## Matching a target strain normal to the plane in GaSb (zinc blende) through the biaxial strain in the (001) plane

The question is at which biaxial strain in the (001) plane the strain normal to the plane of GaSb (zinc blende) reaches −1.99 %, within 0.20 %. I answered it with calculations using PBEsol in VASP. Keep in mind that calculations could only be done for -2, -1, +1 and +2 %.

First try: −2 %, which gives 1.73 %.
So far the result is too high, and a crystal that is stretched in a plane usually gets thinner across it. That points to +1 %, and running it gave −0.94 %.
A straight line through the last two runs reaches the target at about +2.2 %. The nearest available setting is +2 %, which gives −1.87 %.
Close enough: the result is within tolerance, and three runs were needed in total.